Locating the pressure that yields a desired lattice parameter c for SrTi2PbO6 (P4/mmm)

Using VASP 6.6.1 with revTPSS, we search for the pressure that brings the lattice parameter c of SrTi2PbO6 (P4/mmm) to 3.8247 Å within 0.0060 Å. Only the settings 0, 5, 10 and 20 GPa are admissible for the calculations.

The first run, at 0 GPa, gives 3.9414 Å. 10 GPa is chosen next because the value is too high and pressure usually shortens the lattice parameters. This run gives 3.8768 Å. A straight line through the last two runs reaches the target at about 18.1 GPa. The nearest available setting, 20 GPa, gives 3.8240 Å. This value falls inside the tolerance, which concludes the search.